Among 13 crystals that contain tantalum, a crystal with a degree of spin polarisation near the Fermi level of 70.9 % is sought, with a tolerance of 3.0 %. Each candidate is calculated in turn, using r2SCAN in VASP 6.6.1. Each crystal structure had first been relaxed using PBE.

The table below gives the known mean atomic mass for every candidate.

| candidate | structure | mean atomic mass (u) |
|---|---|---|
| TaVO4 | Cmmm | 49.3 |
| TiTaO4 | P-4m2 | 48.8 |
| TaMnMoP3 | R3 | 70.8 |
| TiTaO4 | Cmmm | 48.8 |
| TaCo4W | F-43m | 100.1 |
| TaRuPb2O6 | Fm-3m | 79.2 |
| TiTaO4 | I-4m2 | 48.8 |
| TiTaPb2O6 | P4/mmm | 73.9 |
| TiTaAl4 | F222 | 56.1 |
| Ba2TaRuO6 | P4/mmm | 65.3 |
| TaFePb2S6 | Fm-3m | 84.4 |
| LaTaVO6 | P312 | 51.9 |
| TaV2MoSe6 | R3 | 85.3 |

Earlier results for crystals that contain tantalum point to a relation between mean atomic mass and degree of spin polarisation near the Fermi level. A higher mean atomic mass mostly comes with a lower degree of spin polarisation near the Fermi level. The search is guided by this relation. TaRuPb2O6 is calculated first. The result is 99.8 %. The result is above the target. The next candidate, TaCo4W, has a higher mean atomic mass of 100.1 u and gives 2.1 %. A straight line through the last two results puts the target at a mean atomic mass of about 85.4 u. Of the crystals left, TaV2MoSe6 comes nearest (85.3 u) and gives 17.1 %. Being below the target, this calls for a candidate with a lower mean atomic mass. TaFePb2S6, at 84.4 u, gives 71.3 %. With this result, the target of 70.9 % is met within the tolerance. The crystal sought has thus been found.